Dependence of the minimum direct gap of ZnCO3 (R-3c) on strain along [0001] under uniaxial stress

Using PBEsol in VASP, we search for the strain along [0001] under uniaxial stress at which ZnCO3 (R-3c) has a minimum direct gap of 4.54 eV, to within 0.01 eV. Calculations are available only at -3.6, -2.4, -1.2 and 0 %.

Starting at -1.2 %, we obtain 4.57 eV. This is above the target, and a single run does not show which way to move, so a second run is made at 0 %. It gives 4.54 eV. With this, the search for 4.54 eV is complete after two runs.